## Progress on adjusting strain along [010] under uniaxial stress to bring the volume per atom of CsCdI2Br (Pmmm) to a target value

At which strain along [010] under uniaxial stress does CsCdI2Br (Pmmm) reach a volume per atom of 37.892 Å³, within 0.030 Å³? We settle this with PBEsol calculations done in VASP 6.6.1. Only the settings -1.2, 0, +1.2 and +2.4 % are available for runs.

A first run at 0 % yields 37.674 Å³.

Our current value was too low. Physics helps here: stretching a crystal usually gives it more volume. That fixes the side of the next setting, +1.2 %, and the run there gave 37.881 Å³.

The value is within the tolerance, and we stopped the search at this point, after two runs in total.